# Selection of a crystal with a target mean nearest-neighbour distance from crystals of space group C2 that contain phosphorus

Calculations with PET-OMAD-S in UPET were performed for one candidate at a time, in order to identify among 12 crystals of space group C2 that contain phosphorus one whose mean nearest-neighbour distance is 2.5606 Å, within 0.0070 Å. For all candidates, the mean atomic mass is known in advance, as listed below.

```
candidate     mean atomic mass (u)
Ta4As3P                     122.44
Nb3AsP2                      69.26
Cd2AsP3                      65.44
Ga4Cu2P2SeS3                 53.59
LiZnPTe2Se2                  73.78
Al2In2SbAs2P                 73.27
Al6Sb2AsP3                   47.77
Ta3NbP4                      94.96
Mg2Ge2SbAs2P                 62.06
Zn2Sn2SbP3                   72.86
TaNb3P4                      72.95
AlIn3As2P2                   72.90
```

Earlier results for crystals of space group C2 that contain phosphorus show that those with a higher mean atomic mass mostly have a larger mean nearest-neighbour distance. This relation was used to guide the choice of candidates. The first candidate is Nb3AsP2, whose mean nearest-neighbour distance was calculated as 2.5223 Å. As the value fell short of the target, LiZnPTe2Se2, whose mean atomic mass is higher at 73.78 u, was calculated next and gave 2.3757 Å. The calculation for LiZnPTe2Se2 contradicted the rule of thumb by moving away from the target. Other factors besides the mean atomic mass are therefore involved, and the search was continued. As the value fell short of the target, Ta4As3P, whose mean atomic mass is higher at 122.44 u, was calculated next and gave 2.5575 Å. The search ended with Ta4As3P, whose value of 2.5575 Å meets the target of 2.5606 Å.